The question was which of 13 crystals of space group Imm2 would reach an effective electron mass of 0.446 mₑ, to within 0.020 mₑ. To answer it, the effective electron mass was calculated for one candidate after another with PBEsol, using VASP 6.6.1.

Before the search, the minimum direct gap of each candidate was collected from earlier calculations:

```
candidate      minimum direct gap (eV)
AlGaInAs3                        0.450
Mg2SiH2O5                        4.609
Zn3Pb5O8                         1.639
KYPdO3                           0.867
Na3LiAgBr2Cl3                    2.951
Zn6CdO7                          0.339
Zr2Pb4Sb2O13                     2.067
Mg5TeSe4                         1.841
Al3Sb2P                          0.772
MgSiO3                           4.557
Hf3Sn3N8                         1.119
Al3BiAs2                         0.605
TaNbN2                           0.635
```

Among crystals of space group Imm2, a larger minimum direct gap had mostly come with a larger effective electron mass in earlier results, so this trend was followed when picking candidates.

For the first candidate, Na3LiAgBr2Cl3, the effective electron mass was 0.399 mₑ.

The value was too low. The next candidate therefore had a larger minimum direct gap: MgSiO3, with 4.557 eV, which gave 0.373 mₑ.

The result for MgSiO3 moved away from the target, against the rule of thumb, which showed that the minimum direct gap was not all that mattered. The search continued. Since the result was below the target, I moved to a larger minimum direct gap and took Mg2SiH2O5 (4.609 eV). This gave 0.462 mₑ.

This was the crystal that was being looked for, so the search ended.